The question addressed here is what pressure gives Al2Ga (C2/c) a mean nearest-neighbour distance of 2.7222 Å, within 0.0070 Å. It is answered by a sequence of PET-OMAD-S calculations in UPET. Calculations are available only at the following settings: 0, 4, 8, 12 and 16 GPa.

The initial setting is 0 GPa, and the corresponding result is 2.8319 Å. So far the result is too high. It is known that pressure usually brings the atoms closer together. The search therefore moves to 8 GPa, which yields 2.7496 Å. A linear estimate based on the last two results places the target near 10.7 GPa. The closest setting that can be used is 12 GPa, and it yields 2.7213 Å. The result is within the tolerance, so no further run is needed. In total, three runs were made.